Screening crystals that contain magnesium for a target band gap

This search looks for a crystal with a band gap of 1.0 eV, within 0.2 eV, among 13 crystals that contain magnesium. Each candidate in turn gets an r2SCAN+D3(BJ) calculation in VASP. The crystal structures come from a prior relaxation with PBE.

Below, each candidate appears with its known mean atomic mass.

| candidate | mean atomic mass (u) |
|---|---|
| Mg2SiGeO6 (R3) | 24.53 |
| Li2Mg3As2Te (P4/mmm) | 45.53 |
| Mg3In3SiGe (Pm) | 64.76 |
| BaMg4Si3 (P4/mmm) | 39.85 |
| MgSnO3 (C2/m) | 38.20 |
| Mg4ZnCdAs4 (P-4m2) | 57.47 |
| Mg2Cd2HgTe5 (P3m1) | 111.20 |
| MgZnCd4O6 (Cm) | 52.94 |
| Mg2CdAs2 (P-4m2) | 62.17 |
| MgZn3Cd2O6 (Cm) | 45.10 |
| MgSiO3 (P2_1/c) | 20.08 |
| MgGeO3 (C2/m) | 28.99 |
| MgCdGe2O6 (R3) | 37.80 |

Among crystals that contain magnesium, a higher mean atomic mass mostly goes with a smaller band gap, according to earlier results. The search uses this to choose among the candidates. For the first candidate, MgSiO3, the calculation yields a band gap of 5.4 eV. This is too high, so the next candidate has a higher mean atomic mass: Mg3In3SiGe, at 64.76 u. It gives 0.0 eV. The last two results suggest, by a linear estimate, a mean atomic mass of about 56.49 u, so the next candidate is Mg4ZnCdAs4 (57.47 u). Its result is 0.0 eV. Since the value is too low, the next choice is Li2Mg3As2Te, with a lower mean atomic mass of 45.53 u. The calculation returns 0.0 eV. This is too low, so the next candidate has a lower mean atomic mass: MgCdGe2O6, at 37.80 u. It gives 2.9 eV. Joining the last two results by a straight line gives a mean atomic mass of roughly 42.86 u. We take MgZn3Cd2O6 (45.10 u), the nearest candidate left, and obtain 1.0 eV. This crystal is the one the search looks for, so the search ends here.